## Finding the share of Ga replaced by Al that gives GaN (zinc blende) a chosen maximum zone-centre vibration frequency

Using SevenNet-l3i5+D3(BJ) in SevenNet, I searched for the share of Ga replaced by Al at which GaN (zinc blende) has a maximum zone-centre vibration frequency of 722 cm⁻¹, with a tolerance of 3 cm⁻¹. For this part of the report, the only settings that could be modelled were 0, 25, 50, 75 and 100 %.

A first run was made at 25 %, and the result is 717 cm⁻¹.

As the value is too low and the right direction is not yet known, the next run was at 0 %. It gives 684 cm⁻¹.

Going the other way, to 50 %, gives 724 cm⁻¹.

This is within the tolerance, so the search ended here.

If the runs are interpolated, a value of exactly 722 cm⁻¹ would occur at roughly 42.9 %.